So, for PbTe (rock salt): which share of Te replaced by S brings its longitudinal speed of sound to 3.55 km/s, to within 0.03 km/s? We'll work it out with PBEsol, using Quantum ESPRESSO. The runs are limited to 0, 25, 50, 75 and 100 %, with nothing in between.

At 25 %, the result is 3.23 km/s. That's too low, and from one run we can't tell which way to go, so we try 50 %. It gives 3.35 km/s. If you draw a straight line through the last two points, it reaches the target near 92 %. So we go to 100 %, the closest available, and get 3.64 km/s. The linear estimate from the last two runs puts the target at about 84 %. At 75 %, the nearest option, we get 3.49 km/s. The target of 3.55 km/s lies between the results for 75 % and 100 %, which are neighbouring settings, but neither one is within the tolerance. The closer of the two is 75 %, at 3.49 km/s. A straight line between the two results would hit the target at about 85 %.